The aim was to find which of 11 crystals that contain aluminium had a formation energy of −0.441 eV/atom, within 0.030 eV/atom. The formation energy was calculated for one candidate at a time with PBE in VASP.

Values of the volume per atom were available from earlier calculations for all candidates. They are collected in the table below.

```
candidate           volume per atom (Å³)
AlCdCoRu (P4mm)                     14.5
Al5Sb2As3 (Imm2)                    26.1
AlNi2Ge (P4/mmm)                    12.4
Al3GaS6 (R3)                        17.8
AlGaInSb3 (Imm2)                    32.2
Al2Ga2PN3 (Cm)                      13.4
ScAl2BN4 (P3m1)                     10.5
Nd6Al4Ni13 (Im-3m)                  16.7
Al3SbAsP3 (Pmm2)                    23.9
AlGa2N3 (P6_3mc)                    11.4
Al3BSb3As (R3m)                     25.6
```

Among crystals that contain aluminium, a larger volume per atom mostly went with a higher formation energy in earlier results, and the search made use of this.

The search started from Al3BSb3As, which gave 0.020 eV/atom. The result was above the target, and the next candidate was chosen with a smaller volume per atom. This was Nd6Al4Ni13 (16.7 Å³), which gave −0.441 eV/atom. This crystal met the target of −0.441 eV/atom and was therefore the one sought.